Which strain along [001] under uniaxial stress brings the uniaxial stress of TiNbN2 (P4/mmm) to 8.64 GPa, within 1.00 GPa? PBEsol calculations in Quantum ESPRESSO 7.5 give the answer. Runs are possible only at -1.6, -0.8, +0.8 and +1.6 %.

At -0.8 %, the first run gives -5.10 GPa. Because more stretching needs more tensile stress, a value that is too low points to +0.8 % as the next setting. It gives 4.75 GPa. A straight line through the last two runs reaches the target at about +1.43 %. The nearest available setting, +1.6 %, gives 9.31 GPa. The target, 8.64 GPa, is reached within tolerance, so the search ends here after three runs.